Among 13 crystals of space group I4/mmm that contain oxygen, we seek one with a volume per atom of 11.95 Å³, allowing a deviation of 0.60 Å³. Each candidate is calculated separately with PBE, using the unnamed plane-wave code.

Each candidate's mean atomic mass was already known, and these values are collected below.

```
candidate  mean atomic mass (u)
ZnBe2O3                    21.9
Cd2HgO3                    78.9
SrZr2O3                    53.0
Mg3Zn2O5                   28.4
PbO3                       63.8
InBiO                     113.3
Bi5O2                     153.8
In2CuO4                    51.0
O                          16.0
Al2O                       23.3
NaTaO2                     59.0
Cd3O                       88.3
BaSr2O2                    68.9
```

Earlier results for crystals of space group I4/mmm that contain oxygen show that those with a higher mean atomic mass mostly have a larger volume per atom, and this guided the choice of candidates.

Calculating ZnBe2O3 first yields a volume per atom of 8.12 Å³. That result is too low, so the next candidate is a crystal with a higher mean atomic mass: In2CuO4, whose mean atomic mass is 51.0 u. It gives 11.96 Å³. This crystal is therefore the one the search was looking for, found after two runs.